To find a crystal among 10 crystals that contain palladium whose maximum lasting d-shell moment is 4.122 μB, within 0.100 μB, we run PBEsol+DMFT calculations in w2dynamics for one candidate at a time. The geometries used here come from an earlier relaxation with PBEsol. DMFT describes the paramagnet at 600 K. Earlier calculations give the maximum instantaneous d-shell moment for every candidate, as listed in the following table.

| candidate | structure | max. instantaneous moment of a d shell (μB) |
|---|---|---|
| Pd2Si | antifluorite | 0.756 |
| Co5Pd3 | Amm2 | 1.817 |
| Fe2NiPd5 | I4/mmm | 3.057 |
| MnPd5 | Cmmm | 4.174 |
| CoNiPd4 | P4/nmm | 2.021 |
| AuPd3 | Cmmm | 0.701 |
| Co6CuPd | Pmm2 | 1.649 |
| PdSnF6 | R-3 | 1.874 |
| HfPdSi | Pnma | 0.802 |
| TiPd | Pmma | 1.675 |

Earlier results for crystals that contain palladium show that those with a larger maximum instantaneous d-shell moment mostly have a larger maximum lasting d-shell moment. This guides the choice of the next candidate.

Starting with TiPd, we obtain 0.313 μB.

That falls short, so a crystal with a larger maximum instantaneous d-shell moment is next. For MnPd5, with a maximum instantaneous d-shell moment of 4.174 μB, we find 4.094 μB.

The result agrees with 4.122 μB within the tolerance, so this is the crystal that was sought.